Finding the strain along [001] under uniaxial stress that gives NaLi2F3 (I4/mmm) a target minimum direct gap

For NaLi2F3 (I4/mmm) we ask which strain along [001] under uniaxial stress gives a minimum direct gap of 7.377 eV within 0.007 eV. The answer comes from a series of PBE calculations carried out in VASP. Only -2, -1, 0, +1 and +2 % can be chosen as settings for a run.

The first run, at 0 %, gives 7.329 eV. Since the result is too low and one run gives no direction, we add a run at +1 %. It gives 7.293 eV.

Drawing a straight line through the last two points, we expect the target at about -1.3 %. At -1 %, the nearest setting we can use, the result is 7.358 eV. A linear estimate from the last two runs puts the target near -1.6 %. We run at -2 %, the closest available setting, and get 7.380 eV. That is within the tolerance, and the search ends here.

The following table summarises the runs discussed so far, from first to last.

<table>
<tr><th>strain (%)</th><th>minimum direct gap (eV)</th></tr>
<tr><td>0</td><td>7.329</td></tr>
<tr><td>1</td><td>7.293</td></tr>
<tr><td>-1</td><td>7.358</td></tr>
<tr><td>-2</td><td>7.380</td></tr>
</table>